The task in this entry is to find the biaxial strain in the (100) plane at which the effective hole mass of SiBr4 (P2_1/c) comes to 2.19 mₑ, with a tolerance of 0.02 mₑ. I use r2SCAN+D3(BJ) in GPAW. Calculations can be done at 0, +0.5, +1 and +1.5 % and at no other settings.

The run at 0 % comes first and gives 2.52 mₑ. I began at an extreme setting, and the value came out too high. That leaves the settings on a single side, and of these I take +0.5 % next. The result is 2.42 mₑ.

On a straight line through the last two runs the target lies at about +1.65 %, so I go to +1.5 %, the nearest setting on offer. It gives 2.19 mₑ. This meets the target of 2.19 mₑ within the tolerance, so no further run is needed.